Adjusting pressure to set the lattice thermal conductivity at 300 K of ScNiSb (half-Heusler)

Calculations with PET-OMat-S in UPET were used to find the pressure at which the lattice thermal conductivity at 300 K of ScNiSb (half-Heusler) came to 18.39 W/(m K), to within 0.40 W/(m K). Runs were available for 0, 2.5, 5, 7.5 and 10 GPa, and only for these.

Starting at 10 GPa, the calculation returned 21.09 W/(m K). The first run used a setting at one end of the range and gave a value that was too high. The search therefore moved to the only side left and tried 7.5 GPa, which gave 18.59 W/(m K). With this the target of 18.39 W/(m K) was met within the tolerance, and the search stopped.